I looked for one of 9 crystals that contain sulfur with a density of states near the Fermi level of 0.28 states/eV per atom within 0.02 states/eV per atom, calculating the candidates one by one with MS2 in GPAW. These calculations start from structures relaxed earlier with r2SCAN+D3(BJ).

The table below lists each candidate together with its mean atomic mass, known beforehand.

```
candidate,structure,mean atomic mass (u)
TiReTe2S2,P3m1,92.23
Sn2CS2,I4/mmm,62.71
TaS2,R-3m,81.69
GaS,NiAs type,50.89
GaS,P6_3/mmc,50.89
TaS2,R3m,81.69
TiMoTe2S2,P3m1,77.19
VReTe3S,P3m1,108.67
PdPtTeS,R3m,115.29
```

I chose candidates with one trend in mind: in earlier results for crystals that contain sulfur, those with a higher mean atomic mass tend to have a higher density of states near the Fermi level. The first candidate was PdPtTeS, with a density of states near the Fermi level of 0.53 states/eV per atom. With the result too high, I turned to TiReTe2S2, which has a lower mean atomic mass (92.23 u), and obtained 0.64 states/eV per atom. So TiReTe2S2 broke the rule of thumb by moving away from the target, and the mean atomic mass isn't all that matters. The search carries on from here. Since the result is above the target, I picked Sn2CS2, whose mean atomic mass is lower, at 62.71 u. It came out at 0.27 states/eV per atom. This crystal fits the target, so no further candidates needed checking.